For PtSn4 (Ccce), the task is to find the biaxial strain in the (001) plane at which the volume per atom equals 24.824 Å³ to within 0.020 Å³. The runs below are PBEsol calculations done in CP2K. You may choose only among 0, +0.5, +1 and +1.5 %, since no other settings can be run.

At 0 %, the first run gives a value of 24.678 Å³. We know that stretching a crystal usually gives it more volume. With the current value too low, this points to +0.5 % as the next setting, which gives 24.835 Å³. This meets the tolerance, and the search finishes. For exactly 24.824 Å³, interpolation between the runs gives a setting of about +0.465 %.